Which biaxial strain in the (0001) plane gives Na2Be3S4 (P-6m2) the wanted birefringence

The question here is which biaxial strain in the (0001) plane brings the birefringence of Na2Be3S4 (P-6m2) to -0.342, within 0.001. I ran PBEsol in VASP to find it. The available runs cover -1.2, 0, +1.2 and +2.4 % and nothing in between.

My first calculation is at 0 %. It gives -0.335.

The result lies above the target. I do not yet know which way to go, so I try −1.2 %, which gives -0.342. That is close enough, so no further runs were needed.